Among 13 crystals that contain bromine, a crystal with a minimum direct gap of 3.850 eV, within 0.200 eV, was sought. Candidates were calculated one after another with r2SCAN+D3(BJ) in GPAW. Each candidate was listed with its mean atomic mass, which was known beforehand.

| candidate | mean atomic mass (u) |
|---|---|
| HgBr (I4/mmm) | 140.25 |
| NbSeSBr2 (C2/m) | 72.75 |
| NbBr4 (C2/m) | 82.50 |
| BiBr3 (P6_322) | 112.17 |
| CsSnI2Br (P4/mmm) | 117.06 |
| SiBr3 (C2/m) | 66.95 |
| NaBr (rock salt) | 51.45 |
| LiCuBr2 (P-4m2) | 57.57 |
| KBr (rock salt) | 59.50 |
| AgBr (rock salt) | 93.89 |
| K2CdBr2F2 (P4/mmm) | 55.49 |
| K2SnI4BrCl (I4mm) | 91.10 |
| Cd3Br4Cl2 (P-1) | 80.86 |

Earlier results for crystals that contain bromine had shown that those with a higher mean atomic mass mostly had a smaller minimum direct gap. This guided the choice of candidates. Calculation began with SiBr3, whose minimum direct gap came out at 4.531 eV. Since the value was above the target, the search moved to a higher mean atomic mass with Cd3Br4Cl2, at 80.86 u, which gave 3.740 eV. This was the crystal that had been looked for, and the search ended.